### Setting the minimum direct gap of MgHgSe2 (R3m) by thickness of a film with (11-20) faces

The aim here is to find the thickness of a film with (11-20) faces at which MgHgSe2 (R3m) has a minimum direct gap of 1.991 eV, give or take 0.040 eV. Each run uses PBEsol in GPAW 26.7.0. Runs can be done only at 4.3, 6.4, 8.6 and 10.7 Å, and at no other settings.

We start at 8.6 Å, which gives 1.393 eV. That is below the target, and a single run does not show which way to move, so a second run is made at 4.3 Å. It gives 1.966 eV. So the answer is 4.3 Å, with a result of 1.966 eV. It took two runs to get there.